For TiS (NiAs type), we seek the strain along [1-100] under uniaxial stress that brings the mean nearest-neighbour distance to 2.440 Å, allowing a deviation of 0.001 Å. The values come from unnamed-code calculations with HSE06. Calculations are available at -3.6, -2.4, -1.2 and 0 % and at no other settings.

Starting at 0 % gives a value of 2.458 Å. The value so far is too high. Since stretching a crystal usually moves its atoms apart, the next setting is -1.2 %, which gives 2.448 Å. A straight line through the last two runs reaches the target at about -2.2 %. The nearest available setting is -2.4 %, which gives 2.440 Å. With this result inside the tolerance, the search stops here, having taken three runs.

Gathered here, in the order of their execution, are all the runs described in this section.

```
strain (%),mean nearest-neighbour distance (Å)
0,2.458
-1.2,2.448
-2.4,2.440
```